## Finding a target electronic permittivity among crystals that contain oxygen

Question: which of these 16 crystals that contain oxygen reaches an electronic permittivity of 3.760, within 0.090? We answer it with LDA in VASP, one candidate per run. The structures used here come from an earlier relaxation with r2SCAN, which is another method. Earlier calculations give the minimum direct gap of each candidate. The table lists them.

```
candidate          minimum direct gap (eV)
LiLaO2 (P6_3/mmc)                    3.277
SrO2 (Cmcm)                          2.697
ZnSnO3 (R-3)                         1.582
ThSiO4 (I4_1/amd)                    4.971
GeO2 (rutile)                        1.738
LaCuO2 (P6_3/mmc)                    2.458
BaPb3O4 (I4mm)                       2.163
K2TaNbO6 (Fm-3m)                     1.687
AlIn3O6 (R3)                         1.872
Hf3SnO8 (Immm)                       2.589
HfZn2SiO6 (R3)                       3.440
Zn2SiSnO6 (R3)                       2.185
HfSnO4 (Pnc2)                        2.995
Sr2TiO4 (I4/mmm)                     2.080
ScInW2O8 (P-3m1)                     3.356
Sc2GeSnO7 (Cm)                       3.636
```

Which candidate comes next? For crystals that contain oxygen, earlier results help. A larger minimum direct gap there mostly means a lower electronic permittivity.

For HfSnO4, the first candidate, the electronic permittivity is 4.542.

The value is above the target. So the next crystal should have a larger minimum direct gap. Sc2GeSnO7 has 3.636 eV, and it gives 3.892.

Too high. We move to a larger minimum direct gap and choose ThSiO4, whose minimum direct gap is 4.971 eV. The result is 3.747.

This matches the target of 3.760. The search ends here.